### Screening sheets that contain antimony for a chosen ionisation energy

This section searches 9 sheets that contain antimony for an ionisation energy of 4.951 eV, within 0.060 eV. Each candidate is calculated in turn with PBEsol+D3 in GPAW. Before these calculations, all structures were relaxed with PBE+D3(BJ).

For each candidate, the band gap is already known from previous calculations. The table collects these values.

```
candidate                     form  band gap (eV)
BiSbI6                    2 layers           2.17
Sb2Te3                    3 layers           0.28
Sb2S3                 single layer           1.29
Sb2Se3                    4 layers           0.73
BiSbTeSe2     parallel, Se over Sb           0.62
Sb2Te2Se                  3 layers           0.26
Bi3SbTe6                  2 layers           0.52
BiSbTe2Se  turned 180°, Te over Sb           0.50
BiSbS3                single layer           1.14
```

Among sheets that contain antimony, a larger band gap mostly goes with a higher ionisation energy. The search uses this to pick candidates. The first run is for BiSbTe2Se. It gives 4.794 eV. The result is too low. So the search turns to a larger band gap. The choice is Sb2Se3, at 0.73 eV. Its result is 4.866 eV. The last two results define a straight line. It reaches the target at a band gap of about 1.00 eV. BiSbS3 is nearest among those left, at 1.14 eV, and it gives 6.071 eV. This search found no crystal that meets the target of 4.951 eV. After three runs, the expected band gap lies between 0.73 eV and 1.14 eV. None of the candidates not yet tried has a value there. The closest result came from Sb2Se3, at 4.866 eV.